For YS (rock salt), the product of resistivity and mean free path is to reach 9.93 ×10⁻¹⁶ Ω m², within 0.01 ×10⁻¹⁶ Ω m². The strain along [110] under uniaxial stress needed for this is found with r2SCAN calculations in the unnamed code. The available runs are limited to -1, 0, +1 and +2 %.

A first run is made at 0 %. The result is 10.01 ×10⁻¹⁶ Ω m². The result is too high, but one run cannot show which way to move. A second run at +1 % gives 10.04 ×10⁻¹⁶ Ω m². The result is further from the target than before. The search turns to -1 %, on the other side. It gives 9.93 ×10⁻¹⁶ Ω m². The result is close enough to the target. The search took three runs.

The table that follows summarises the runs. Their order is the order of calculation.

```
strain (%)  resistivity × mean free path (×10⁻¹⁶ Ω m²)
0                                                10.01
1                                                10.04
-1                                                9.93
```